## Finding the strain along [11-20] under uniaxial stress that brings SiGe7 (P3m1) to a chosen volume per atom

This search asks which strain along [11-20] under uniaxial stress gives SiGe7 (P3m1) a volume per atom of 22.34 Å³, to within 0.02 Å³. Each step is a PBEsol calculation in GPAW 26.7.0. Each candidate setting must come from this list: -2.25, -1.5, -0.75 and 0 %.

At 0 %, the calculation returns 22.54 Å³. So far the result is too high, and physics points the way: stretching a crystal usually gives it more volume. The search therefore tries -0.75 % and obtains 22.43 Å³. Fitting a straight line to the last two runs, we expect the target at about -1.36 %. The run at -1.5 %, the nearest setting, returns 22.33 Å³. The value falls inside the tolerance around the target, which ends the search after three runs.